I am searching 17 crystals that contain tantalum for a formation energy of −0.4975 eV/atom, within 0.1000 eV/atom, calculating one candidate at a time with r2SCAN in the unnamed plane-wave code.

Listing the mean nearest-neighbour distance of each candidate, taken from calculations done before:

```
candidate      structure  mean nearest-neighbour distance (Å)
TaAl3Ni2          P4/mmm                                2.534
TiTaCu2          Heusler                                2.662
TaNbVC3             C2/m                                2.139
TaWCN              P-6m2                                2.189
TaCo2N3             C2/m                                2.046
ZrTaMo2Si4          Pmm2                                2.540
Ti2TaC3            P-3m1                                2.183
Ta3Ag               P2/m                                2.743
Rb2KTaNb2O9         P3m1                                2.079
TaNbAl10Pt4         Cmmm                                2.606
Zr2HfTaO8           Amm2                                2.055
TaRh6Mo            P-6m2                                2.695
TaAlCN              P3m1                                1.990
TaW2Mo2C5           P3m1                                2.194
Ta2NbVO10           Pmm2                                1.875
MgTa3              Pm-3n                                2.708
TaN          zinc blende                                2.050
```

From what I have seen before for crystals that contain tantalum, the mean nearest-neighbour distance and the formation energy tend to rise together. I pick candidates on that basis.

First run: Ta3Ag, with a formation energy of 0.2603 eV/atom.

To bring the value down I chose TaAl3Ni2, whose mean nearest-neighbour distance of 2.534 Å is smaller. Its result is −0.5598 eV/atom.

Good enough: this crystal meets the target, and it took two runs.